Here we search for the pressure at which the band gap of Al2B3P2N3 (Cm) equals 0.460 eV to within 0.020 eV, using PBE in the unnamed plane-wave code. We can only run the calculation at 0, 5, 10, 15 and 20 GPa.

At 0 GPa, the first run gives 0.733 eV. A first run at the outermost setting gave a value that was too high. The only way to go from there is toward the other end, so we tried 10 GPa next and got 0.554 eV.

Drawing a straight line through the last two results puts the target at about 15.3 GPa. We run at 15 GPa, the closest setting available, and get 0.467 eV. That is inside the tolerance for a target of 0.460 eV, so we stop after three runs.